Exercise: tuning the volume per atom of SnSe2 (CdI2 type) through the pressure

Our target is a volume per atom of 22.4 Å³ for SnSe2 (CdI2 type), with a tolerance of 0.1 Å³. The quantity to vary is the pressure. Calculations are done with PBEsol in the unnamed code. Runs are possible only at the settings 0, 0.3, 0.7, 1.5, 3 and 7.5 GPa.

A first calculation at 7.5 GPa yields 21.2 Å³. We have a value that is too low. It is known that pressure lowers the volume per atom. That points the search toward 3 GPa. With 3 GPa we obtain 22.4 Å³. The result agrees with the target 22.4 Å³ within the tolerance. We stop after two runs.